### The minimum direct gap of crystals of space group R3m and the search for a specified value

The question addressed is which of 14 crystals of space group R3m reaches a minimum direct gap of 1.9 eV, within 0.1 eV. The minimum direct gap is obtained candidate by candidate from B3LYP calculations in VASP. The calculations were performed on structures that had been relaxed with PBEsol beforehand. The following table gives the known mean atomic mass for every candidate.

```
candidate    mean atomic mass (u)
Si7Ge                        33.7
CuCNO                        26.4
GePbSeS                      97.7
ScZnInO4                     41.3
AlGaO3                       28.9
PbTiO3                       60.6
Al3InP4                      40.0
SiGe3                        61.5
Al3InAs4                     61.9
Tl3AsS3                     112.0
GePbTeSe                    121.6
ZnAlInO4                     38.7
Mg2Zn3Se2S3                  49.9
ZnPbSeS                      95.9
```

Earlier results for crystals of space group R3m show that those with a higher mean atomic mass mostly have a smaller minimum direct gap. This guides the choice of candidates.

GePbTeSe is calculated first. Its minimum direct gap is 1.3 eV. This is too low, so a crystal with a lower mean atomic mass is taken next. The choice is Tl3AsS3, with a mean atomic mass of 112.0 u, and it gives 1.9 eV. This crystal therefore meets the target of 1.9 eV, and the search concludes after two runs.